We look for the pressure at which WSeS (P-6m2) has a lattice parameter a of 3.222 Å, within 0.003 Å, and run GFN1-xTB calculations in tblite 0.8.0 to find it. For this question, the data set offers runs at 0, 1.5, 3 and 4.5 GPa and nowhere else.

A first run at 3 GPa returns 3.205 Å. The value so far is too low. Since pressure usually shortens the lattice parameters, the search moves to 1.5 GPa, which gives 3.222 Å. The target, 3.222 Å, is reached within the tolerance, and the search stops.